We want the volume per atom of Sn (diamond) to be 36.01 Å³, within 0.10 Å³. The question is which biaxial strain in the (001) plane gives this. Calculations with r2SCAN in GPAW 26.7.0 answer it. Only the following settings can be computed: 0, +1.5, +3 and +4.5 %.

Start with 0 %. The calculation returns 35.17 Å³.

The value so far is too low. We know that stretching a crystal usually gives it more volume. So the next setting is +1.5 %, on the side this points to. It gives 35.72 Å³.

The last step went the right way, but not far enough. So the next run is at +3 %, further on. It gives 36.25 Å³.

Compare the neighbouring settings +1.5 % and +3 %. One result lies above 36.01 Å³ and one below. Neither is within the tolerance, so no setting fits. The nearer result belongs to +3 %: 36.25 Å³. A straight line between them meets the target at about +2.3 %.